**Screening crystals that contain lanthanum for a desired elastic constant C13**

Calculations with MACE-MPA-0 in MACE 0.3.16 are used to find, among 11 crystals that contain lanthanum, a crystal with an elastic constant C13 of 93.5 GPa, within 3.0 GPa. The candidates are treated one at a time.

Previous calculations have established the mean nearest-neighbour distance of each candidate. The table below presents these values.

```
candidate,mean nearest-neighbour distance (Å)
LaSnB12 (P4/mmm),1.88
LaTlS2 (R-3m),3.01
LaLuY2O6 (P3m1),2.31
LaTiSO6 (P312),1.83
LaSi2Ge2 (P-3m1),2.60
LaYSb2 (R-3m),3.17
KLaTiRuO6 (P4/mmm),2.13
La2Ti2SeO5 (P4/mmm),2.21
La5YO9 (P3m1),2.41
La2Be3As4 (P-6m2),2.39
La2AlBiO6 (R-3),2.08
```

The choice of candidates draws on earlier results for crystals that contain lanthanum, which indicate that a larger mean nearest-neighbour distance mostly goes together with a lower elastic constant C13.

Starting with La2Ti2SeO5, the calculated elastic constant C13 is 50.2 GPa.

This value is too low, so a crystal with a smaller mean nearest-neighbour distance is considered next: LaTiSO6, whose mean nearest-neighbour distance is 1.83 Å. It gives 104.1 GPa.

Drawing a straight line through the two most recent results, the target corresponds to a mean nearest-neighbour distance of roughly 1.90 Å. Among the candidates left, LaSnB12, with 1.88 Å, lies closest, and its calculation gives 92.8 GPa.

The deviation from the target lies within the tolerance. This crystal is accordingly the one sought, found after three runs.